Crystals that contain sulfur screened by band gap

Task: among 11 crystals that contain sulfur, find one with a band gap of 1.23 eV, within 0.09 eV. The band gap is calculated one candidate at a time with HSE06@PBE in GPAW. Before these calculations, all structures had been relaxed with PBEsol.

For all candidates, the mean atomic mass is available beforehand:

| candidate | structure | mean atomic mass (u) |
|---|---|---|
| Zn2Be2Te2SeS | P3m1 | 64.4 |
| Al2Ag2SeS3 | C2 | 55.6 |
| Zn3HgSe2S2 | P3m1 | 77.3 |
| MgS2 | Pa-3 | 29.5 |
| MgPbS2 | P-4m2 | 73.9 |
| AlAgSeS | P-4 | 61.5 |
| ZnCd5SeS5 | P3m1 | 72.2 |
| CdPbS2O6 | Pm | 48.0 |
| CdHgS2 | P-4m2 | 94.3 |
| Ag3AsS4 | Pmn2_1 | 65.8 |
| Be2HgSeS2 | Imm2 | 60.3 |

For crystals that contain sulfur, a higher mean atomic mass has mostly come with a smaller band gap in earlier results, and the choice uses this.

Starting with ZnCd5SeS5 gives 1.67 eV.

The last result is above the target, so the search moves to a higher mean atomic mass. MgPbS2, with 73.9 u, gives 1.51 eV.

Above target, so Zn3HgSe2S2 is chosen for its higher mean atomic mass of 77.3 u. It yields 1.78 eV.

Against the tendency, Zn3HgSe2S2 landed further from the target. Clearly mean atomic mass alone does not decide. To bring the value down, the next candidate has a higher mean atomic mass: CdHgS2 (94.3 u). It returns 1.19 eV.

This is the crystal that was looked for.